Which of 9 crystals that contain potassium has a band gap of 5.139 eV, within 0.090 eV? To find out, the band gap is calculated with HSE06@PBE in GPAW, one candidate at a time. All values refer to crystal structures that were relaxed beforehand with PBE.

For every candidate, the mean atomic mass is known in advance and given in the following table.

| candidate | structure | mean atomic mass (u) |
|---|---|---|
| KSnI3 | cubic perovskite | 107.70 |
| KYTaBiO6 | P4mm | 61.39 |
| KLiTa2O6 | Amm2 | 50.39 |
| CsKTl2F6 | F-43m | 69.48 |
| KInSe2 | I-42d | 77.97 |
| K3NaTa2Nb2O12 | P-4m2 | 44.00 |
| K2SeBr6 | Fm-3m | 70.73 |
| K2ZrAlBO6 | R3m | 27.56 |
| K2ZnSiSe4 | I-4 | 60.94 |

Past results for crystals that contain potassium suggest that a higher mean atomic mass mostly comes with a smaller band gap. The search leans on that tendency when picking candidates. To start with, CsKTl2F6 is calculated and gives 3.011 eV. Being too low, the result points towards a lower mean atomic mass, so K2ZrAlBO6 is tried next. Its mean atomic mass is 27.56 u, and it yields 5.115 eV. This is within the tolerance of the target value, so this crystal is the answer.